# Mg3Se2S (P3m1): adjusting strain along [11-20] under uniaxial stress to reach a chosen volume per atom

The question here is which strain along [11-20] under uniaxial stress gives Mg3Se2S (P3m1) a volume per atom of 25.536 Å³, within 0.007 Å³. We calculate the volume per atom with SevenNet-l3i5, using SevenNet. We can only run the calculations at -1.5, -1, -0.5 and 0 %.

The first run, at -1.5 %, gives 25.488 Å³. The current value is too low, and stretching a crystal usually gives it more volume. The next setting is therefore -1 %. It returns 25.538 Å³. This meets the target of 25.536 Å³ within the tolerance, and the search finishes after two runs. Interpolation between the runs places the exact value of 25.536 Å³ at about -1.020 %.